At which share of B replaced by In does the volume per atom of BAs (zinc blende) come to 24.684 Å³, within 0.800 Å³? Calculations with SevenNet-0, carried out in SevenNet 0.13.0, are used to answer this. The settings for which runs can be made are limited to 0, 25, 75 and 100 %. Values between or beyond these cannot be calculated.

Starting at 25 %, the calculation gives 16.863 Å³.

This value is too low. Since a single run does not show in which direction to move, a second run is made at 100 %. It gives 29.658 Å³.

Taking the last two runs and assuming a straight line, the target is expected near 71 %. The nearest possible setting is 75 %, and it gives 24.985 Å³.

The target is thus met within the tolerance, and the search concludes after three runs.